In this exercise we look for the biaxial strain in the (001) plane at which LaYTe6 (Amm2) has a volume per atom of 30.26 Å³, within 0.04 Å³. The calculations are done with PBE+D3(BJ) in VASP. Only the settings -1, -0.5, 0, +0.5 and +1 % are open to calculation, so the search proceeds over this list alone.

We begin at 0 % and obtain 30.06 Å³.

So far the value is too low. Since stretching a crystal usually gives it more volume, the next setting should lie on the side that corrects this, and we therefore try +0.5 %, which gives 30.27 Å³. The result lies within the tolerance, and the search for 30.26 Å³ is complete after two runs.